### Searching crystals that contain sulfur for a set minimum direct gap

Of 13 crystals that contain sulfur, we looked for one with a minimum direct gap of 1.31 eV to within 0.07 eV, calculating the minimum direct gap with PBEsol in FLEUR MaX-R8.1 for one candidate at a time. For guidance, the mean atomic mass was already available for every candidate, as listed.

| candidate | structure | mean atomic mass (u) |
|---|---|---|
| Zn2GaCuS4 | I-42m | 49.0 |
| CdHgS2 | P3m1 | 94.3 |
| Zn2CdTeS2 | P3m1 | 72.5 |
| Pb3Te2S | I4/mmm | 151.5 |
| Pb6SeS5 | P-3m1 | 123.5 |
| Mg6TeSeS4 | P3m1 | 40.1 |
| YAgTeS | R3m | 89.1 |
| NaNbS2 | P6_3/mmc | 45.0 |
| Zn2CdS3 | Imm2 | 56.6 |
| K2PdS2 | Immm | 49.7 |
| La8Te3SO8 | P4/mmm | 82.7 |
| Na2S | antifluorite | 26.0 |
| Cd3HgSeS3 | Pm | 89.1 |

The choice was guided by earlier results for crystals that contain sulfur: a higher mean atomic mass mostly went with a smaller minimum direct gap. The search began with NaNbS2, at 1.41 eV. The result was above the target, so Zn2GaCuS4 came next, at a higher mean atomic mass of 49.0 u. It gave 1.28 eV. This crystal was the one sought, which ended the search.